**Adjusting the biaxial strain in the (001) plane to reach a target in-plane stress in Al5Ru3Mo3 (Cm)**

At which biaxial strain in the (001) plane does the in-plane stress of Al5Ru3Mo3 (Cm) come to -6.184 GPa, within 0.500 GPa? This is found out here by a series of calculations with PET-OMat-S, carried out in UPET. For this question, the settings at which runs can be carried out are -2.4, -1.2, +1.2 and +2.4 %, and no others.

To begin with, a calculation is made at +2.4 %. It gives 3.682 GPa. So far the result is too high. It is known that more stretching needs more tensile stress. Accordingly, +1.2 % is tried next, and 2.297 GPa is obtained. The value has moved towards the target, but not far enough. So the setting is moved further in the same direction, to -2.4 %, where -6.015 GPa is obtained. The target is therefore met within the tolerance, and the search ends here after three runs.

The runs are collected in the following table in the order in which they were carried out.

```
strain (%)  in-plane stress (GPa)
2.4                         3.682
1.2                         2.297
-2.4                       -6.015
```